Problem: find the pressure at which the Fermi velocity of ScB2 (P6/mmm) reaches 6.39 ×10⁵ m/s within 0.01 ×10⁵ m/s. The Fermi velocity is calculated with r2SCAN in the unnamed code. Runs can be performed at 0, 1.5, 3 and 6 GPa, and at no other setting.

The first run, at 0 GPa, gives 6.31 ×10⁵ m/s.

With 3 GPa, the next run gives 6.35 ×10⁵ m/s. This setting was chosen because the first run, made at the outermost available setting, gave a value below the target, which leaves settings on one side only.

A straight line through the last two runs reaches the target at about 6.0 GPa. The nearest available setting is 6 GPa, which gives 6.39 ×10⁵ m/s.

The deviation from 6.39 ×10⁵ m/s is within the tolerance. The search is complete after three runs.